Finding the biaxial strain in the (0001) plane that gives GaBP2 (P3m1) the bulk modulus we want

We now use Quantum ESPRESSO and PBEsol to find out at what biaxial strain in the (0001) plane the bulk modulus of GaBP2 (P3m1) comes to 91 GPa, allowing a tolerance of 1 GPa. Runs are possible at 0, +1, +2 and +3 %, and at no other settings in between or beyond these.

At 0 %, the first run comes out at 112 GPa. Our first run sat at one end of the range of settings, and the value it gave was too high. The only way forward is towards the other end, so we try +1 % next and obtain 105 GPa. A linear estimate from the last two runs points to about +3.0 %. The nearest setting we can use is +3 %, and it gives 91 GPa. This is within the tolerance, so the search ends here.

The runs discussed above are collected in the table below, in the order in which they were carried out.

```
strain (%)  bulk modulus (GPa)
0                          112
1                          105
3                           91
```